We look for a crystal with a density of states near the Fermi level of 0.301 states/eV per atom, allowing 0.030 states/eV per atom, among 16 crystals that contain rhenium. One candidate at a time is calculated with PBE in GPAW. The crystal structures were relaxed beforehand with PBEsol, a different method from the one used for the values here.

The table below lists each candidate with its mean atomic mass, which is known in advance.

```
candidate          mean atomic mass (u)
Re3W (Pmma)                         186
LaRe2SiC (Cmcm)                     110
ReWPb2O6 (Fm-3m)                     88
NiPt2Re (P4/mmm)                    159
FeReS4 (P2/m)                        62
Re3B (Cmcm)                         142
ReWO6 (P4/mmm)                       58
ReWS6 (P4/mmm)                       70
Be4GaRe (F-43m)                      49
ZnReS4 (P2/m)                        63
ReMoO6 (P4mm)                        47
ZrVRe (Imma)                        109
MnReS4 (P2/m)                        62
YRe2SiC (Cmcm)                      100
Y2AlRe2Sb (Amm2)                    116
GaCo2Re (Heusler)                    93
```

Within crystals that contain rhenium, the density of states near the Fermi level has mostly been higher where the mean atomic mass is higher, according to earlier results. This rule, limited to crystals that contain rhenium, steers the choice of candidates.

The first candidate is ZnReS4, with a density of states near the Fermi level of 0.465 states/eV per atom.

Since the result lies above the target, we turn to a crystal with a lower mean atomic mass. This is ReMoO6, at 47 u, and it gives 0.167 states/eV per atom.

A linear estimate from the last two results places the target near a mean atomic mass of 54 u. The closest remaining candidate is ReWO6, at 58 u. It gives 0.170 states/eV per atom.

Since the result lies below the target, we turn to a crystal with a higher mean atomic mass. This is FeReS4, at 62 u, and it gives 0.315 states/eV per atom.

With this result the search is complete, and this is the crystal that was looked for.